At which strain along [010] under uniaxial stress does the transverse strain of FeCo3 (Pmmm) reach -0.443 %, within 0.090 %? EAM calculations in LAMMPS 22 Jul 2025 answer this. Calculations are available only at the following settings: -2, -1, +1 and +2 %.

At -1 %, the first run yields 0.460 %. The result is too high, and because a crystal that is stretched in one direction usually shrinks across it, the next setting is +1 %. It yields -0.417 %. The result meets the target of -0.443 % within the tolerance, so no further run is needed. The search took two runs.